## The transverse strain of Hf4N3 (I4/mmm) as a function of strain along [001] under uniaxial stress

To pin down the strain along [001] under uniaxial stress at which Hf4N3 (I4/mmm) had a transverse strain of 0.36 %, within 0.03 %, a series of PBEsol runs was made in Quantum ESPRESSO 7.5. Only a fixed set of settings was available for the simulations: -1.5, -0.75, +0.75 and +1.5 %.

The search began at +1.5 %, which gave -0.32 %.

With the current value too low, the search drew on a basic fact: a crystal that is stretched in one direction usually shrinks across it. Following it, the next run was made at +0.75 % and gave -0.17 %.

According to a linear estimate from the last two points, the target lay at about -1.90 %. The run at -1.5 %, the nearest setting, gave 0.35 %.

With that, the target of 0.36 % was met, and the search stopped.